Matching a wanted Fermi velocity among crystals of space group P6/mmm

The goal is a crystal with a Fermi velocity of 6.55 ×10⁵ m/s, within 0.10 ×10⁵ m/s, from a pool of 8 crystals of space group P6/mmm. Calculations with revPBE, run in FLEUR MaX-R8.1, check the candidates one by one. Before these calculations, the crystal structures were relaxed with PBEsol. For each candidate, the table below gives its mean atomic mass, which is known beforehand.

```
candidate  mean atomic mass (u)
SrSi2                     47.93
BaSi2                     64.50
ScB2                      22.19
YB2                       36.84
NbB2                      38.18
LaHg2                    180.03
MgB2                      15.31
YSi2                      48.36
```

Earlier results for crystals of space group P6/mmm show that those with a higher mean atomic mass mostly have a lower Fermi velocity. This guides the choice of the next candidate.

1. Calculated first, LaHg2 yields a Fermi velocity of 5.49 ×10⁵ m/s.
2. The result is too low. Aiming higher, we pick a candidate with a lower mean atomic mass, namely BaSi2 with 64.50 u, and obtain 5.66 ×10⁵ m/s.
3. That is too low, so the next candidate should have a lower mean atomic mass: MgB2, at 15.31 u. It gives 8.38 ×10⁵ m/s.
4. A straight-line estimate from the last two runs calls for a mean atomic mass of around 48.40 u. Next comes YSi2, the nearest remaining candidate at 48.36 u, which gives 6.62 ×10⁵ m/s.

That matches the target of 6.55 ×10⁵ m/s within the tolerance, so the search ends with this crystal.